I ask at which pressure the change in volume per atom of AlAsO3 (R3m) reaches -1.3 %, within 0.2 %, and answer this with SevenNet-l3i5+D3(BJ) calculations in SevenNet. For this question I was limited to 1.5, 3, 4.5 and 6 GPa.

My first run, at 6 GPa, gives -4.6 %. My first result, obtained at one limit of the settings, was below the target. With only one direction left to explore, I ran 3 GPa next and obtained -2.4 %. Drawing a straight line through the two most recent results, I place the target at about 1.5 GPa. The calculation at 1.5 GPa, the closest setting available, yields -1.3 %. The result agrees with -1.3 % within the tolerance, which concluded the search. In total I made three runs.